Calculations with PBEsol in Quantum ESPRESSO are used to find the biaxial strain in the (0001) plane at which the band gap of Al2GaInO6 (R3) equals 3.379 eV within 0.010 eV. The choice is limited to -3.6, -2.4, -1.2 and 0 %, since calculations are possible at these settings and at no others.

A first run at 0 % yields 3.089 eV. The search began at the limit of the available settings, and the result there was too low. With only one direction left open, the next run took -1.2 % and returned 3.219 eV. A straight line through the last two runs reaches the target at about -2.7 %. The nearest available setting, -2.4 %, gives 3.315 eV. The last two runs, joined by a straight line, point to about -3.2 %. At -3.6 %, the nearest available setting, the result is 3.380 eV. Since the result is within the tolerance, the search ends.

The table below lists every run described above, in the order in which they were made.

```
strain (%)	band gap (eV)
0	3.089
-1.2	3.219
-2.4	3.315
-3.6	3.380
```